## Tuning the minimum direct gap of SrSnO3 (I4/mcm) by biaxial strain in the (001) plane

The aim here is a minimum direct gap of 3.84 eV for SrSnO3 (I4/mcm), accurate to 0.06 eV, and the setting to vary is the biaxial strain in the (001) plane. All runs use HSE06 in VASP 6.6.1. We should keep in mind that runs can only be made at the following settings: -3, -1.5, 0, +1.5 and +3 %.

Starting at 0 %, we find 3.52 eV. We are too low, but one run does not show which direction raises the value. A second run at +3 % gives 2.97 eV. Treating the last two runs as lying on a straight line, the target falls at about -1.7 %. At -1.5 %, the nearest available setting, we find 3.81 eV. This is within the tolerance, and the search is complete after three runs.